My goal was a volume per atom of 22.123 Å³ for CaSbCN (R3m), within 0.060 Å³, by adjusting the pressure. I did the calculations in the unnamed code at the PBEsol level. The settings available to me are 0, 0.5, 1 and 1.5 GPa, and nothing in between.

My first run, at 1.5 GPa, gave 21.457 Å³. The value so far was too low. Since pressure lowers the volume per atom, I knew which side to go to, and the next run at 1 GPa gave 21.772 Å³. A linear estimate from the two latest runs gives about 0.44 GPa. The nearest available setting is 0.5 GPa, and there the result was 22.137 Å³. That falls within the tolerance, so I did not need further runs. It took three runs in all.

Listed in the order I made them, these are all the runs mentioned above.

\begin{tabular}{lr}
\hline
pressure (GPa) & volume per atom (Å³) \\
\hline
1.5 & 21.457 \\
1 & 21.772 \\
0.5 & 22.137 \\
\hline
\end{tabular}